Which of the crystals that contain oxygen meets the mean nearest-neighbour distance requirement

The goal is a mean nearest-neighbour distance of 2.15 Å, within 0.04 Å, and the candidates are 11 crystals that contain oxygen. Calculations with r2SCAN+D3(BJ) in VASP are done for one candidate at a time. Below is a table of the candidates and their known mean atomic mass.

| candidate | structure | mean atomic mass (u) |
|---|---|---|
| Ag2C2SN2O | Pm | 39.5 |
| BaO | rock salt | 76.7 |
| ZnSn5O6 | Pmm2 | 62.9 |
| H2SeO3 | P1 | 21.5 |
| HgO | Pnma | 108.3 |
| GaAuO2 | P4/mmm | 74.7 |
| CuSe2O5 | C2/c | 37.7 |
| CuSnH12N2O6 | P-1 | 14.5 |
| AgCNO | P2_1/m | 37.5 |
| Ge2CO2 | I-4m2 | 37.9 |
| Sn2H2O3 | R-3 | 41.1 |

Among crystals that contain oxygen, a higher mean atomic mass has mostly gone together with a larger mean nearest-neighbour distance in earlier results, and the search uses this to choose the next candidate.

A first calculation for BaO gives a mean nearest-neighbour distance of 2.76 Å.

That is too high. A candidate with a lower mean atomic mass is needed, so Sn2H2O3 (41.1 u) comes next and gives 1.81 Å.

A straight line through the last two results puts the target at a mean atomic mass of about 53.8 u. Of the candidates left, ZnSn5O6 comes nearest, at 62.9 u, and it gives 2.14 Å.

This crystal meets the requirement, and the search ends here.